## Finding the right biaxial strain in the (0001) plane for the mean nearest-neighbour distance of ZnO (wurtzite)

To find the biaxial strain in the (0001) plane at which ZnO (wurtzite) has a mean nearest-neighbour distance of 1.9646 Å (within 0.0007 Å), I did a series of PBEsol runs with Quantum ESPRESSO. We can run at -2.25, -1.5, -0.75 and 0 %, but not at anything in between or beyond those.

At −1.5 %, the starting point, the result was 1.9604 Å. Because stretching a crystal usually moves its atoms apart, a value that is too low tells you which side of the range to search. I therefore went to 0 % and got 1.9695 Å. A straight line through the last two runs reaches the target at about −0.81 %. The nearest available setting is −0.75 %, which gave 1.9647 Å. That falls within the tolerance, so no further runs were needed.